We look for the biaxial strain in the (0001) plane that gives In2S3 (R-3m) a density of 4.847 g/cm³, within 0.008 g/cm³, using PET-OMat-S+D3(BJ) calculations in UPET. Keep in mind that calculations are possible at -1.5, -0.75, 0, +0.75 and +1.5 % only.

We start at 0 % and obtain 4.893 g/cm³.

So far the result is too high, and it is known that stretching a crystal usually lowers its density. The search therefore continues with +1.5 % and obtains 4.822 g/cm³.

A straight line through the last two runs reaches the target at about +0.97 %. The nearest available setting is +0.75 %, which gives 4.861 g/cm³.

Since 4.847 g/cm³ lies between the results for the adjacent settings +0.75 % and +1.5 %, and neither is within the tolerance, no available setting fits. The best we can report is +0.75 %, giving 4.861 g/cm³. Linear interpolation between the two suggests about +1.02 %.